We look for a crystal with a Young's modulus of 66.0 GPa, allowing 10.0 GPa. There are 13 candidates, all crystals that contain carbon. The calculations use PET-OMAD-S in UPET 0.3.1, one candidate at a time. The table below gives the formation energy for each candidate. The values come from earlier calculations.

```
candidate	structure	formation energy (eV/atom)
HfTaWC3	I4mm	-0.5147
ZrHf2C2N	P3m1	-1.3733
Si9SnC2	Cm	0.3458
Zr2HfMoC4	Cm	-0.7389
Mo6BC3	Amm2	0.0128
LiB2C4	Amm2	-0.0380
KTeCN	Pbcm	-0.1240
Ti3Si5C8	P-4	-0.0836
Ge4Sn5PbC2	C2	0.5049
TaNbC2	R-3m	-0.6643
Si3SnPbC3	Pmm2	0.3124
Si12GeC3	Pm	0.2185
ScTaC2	Imma	-0.7405
```

Among crystals that contain carbon, earlier results link formation energy and Young's modulus. A higher formation energy mostly means a lower Young's modulus. We pick candidates on that basis. Start with ZrHf2C2N. The result is 397.1 GPa. The value is too high. A higher formation energy should help, so we try Ti3Si5C8 (-0.0836 eV/atom). It gives 209.7 GPa. Too high. Next is Ge4Sn5PbC2, whose formation energy is higher (0.5049 eV/atom). The result is 67.8 GPa. So this is the crystal we wanted. It meets 66.0 GPa.